Search over pressure for a target density in Sr2Zr2P3Cl3 (Amm2)

Calculations with PBE in SIESTA are used to find the pressure at which the density of Sr2Zr2P3Cl3 (Amm2) equals 3.920 g/cm³ to within 0.010 g/cm³. The available settings are limited to 0, 0.5, 1 and 2 GPa, and no runs are possible in between.

At 0 GPa, the first calculation yields 3.714 g/cm³. Status: the value is too low. It is known that pressure raises the density. Setting 1 GPa lies on the side this indicates, and its result is 3.825 g/cm³. By a linear estimate the target lies at about 1.86 GPa. The nearest setting, 2 GPa, is run next and gives 3.914 g/cm³. That meets the target of 3.920 g/cm³ within the set tolerance, so no further runs are needed.

The following table records each of the runs above in the sequence in which they were made.

```
pressure (GPa)  density (g/cm³)
0                         3.714
1                         3.825
2                         3.914
```